Finding a target effective hole mass among crystals of four elements

Using PBE in VASP 6.6.1, we calculate the effective hole mass of candidates from a set of 9 crystals of four elements, one at a time, until one lies within 0.1 mₑ of 3.4 mₑ.

From earlier calculations we already know the minimum direct gap of every candidate. The values are collected here:

<table>
<tr><th>candidate</th><th>minimum direct gap (eV)</th></tr>
<tr><td>HfTi2SiO8 (C2/m)</td><td>1.821</td></tr>
<tr><td>Cs2AgSbCl6 (Fm-3m)</td><td>2.358</td></tr>
<tr><td>Li4ZrS3O (Cmc2_1)</td><td>2.672</td></tr>
<tr><td>Zn2CdSeS2 (P3m1)</td><td>0.541</td></tr>
<tr><td>MgZn3Te2S2 (P3m1)</td><td>0.497</td></tr>
<tr><td>Ba2NbSbO6 (Amm2)</td><td>0.943</td></tr>
<tr><td>Si4GeSnO12 (C2)</td><td>3.705</td></tr>
<tr><td>Al3In2As3N8 (Pm)</td><td>0.815</td></tr>
<tr><td>Y3BePS4 (P-43m)</td><td>1.730</td></tr>
</table>

Within crystals of four elements, earlier results link the two properties. Crystals with a larger minimum direct gap mostly have a larger effective hole mass, and we pick the next candidate with this in mind.

The first candidate is Li4ZrS3O, and its effective hole mass comes out as 1.2 mₑ. We are below the target. The next crystal, Si4GeSnO12, has a larger minimum direct gap (3.705 eV) and gives 3.3 mₑ. This is the crystal we were looking for, so the search stops here.